We look for the strain along [010] under uniaxial stress at which Cd3HgTe4 (Pm) has a volume per atom of 37.162 Å³, within 0.030 Å³, and run optB88-vdW calculations in CP2K to find it. A run is possible at -3, -1.5, 0, +1.5 and +3 %, and at no setting in between or beyond.

At -1.5 %, the first calculation yields 36.871 Å³.

The current value is too low, and stretching a crystal usually gives it more volume. The search therefore continues with +1.5 %, where it finds 37.177 Å³. The result is close enough to the target, and no further run is needed.